# Search over strain along a shortest lattice vector under uniaxial stress for a chosen mean nearest-neighbour distance of InSnBiTe4 (single layer)

This search determined the strain along a shortest lattice vector under uniaxial stress at which the mean nearest-neighbour distance of InSnBiTe4 (single layer) equalled 3.00 Å within 0.01 Å, using PBEsol in GPAW 26.7.0. The available settings were limited to 0, +1, +2 and +3 %, and no runs were made at other values.

A first calculation at 0 % yielded 3.02 Å. The value from the first run was too high, and that run had already used a setting at the limit of the range. This left settings on one side only. The run with +1 % gave 3.00 Å. This lay within the tolerance, and no further settings were tried.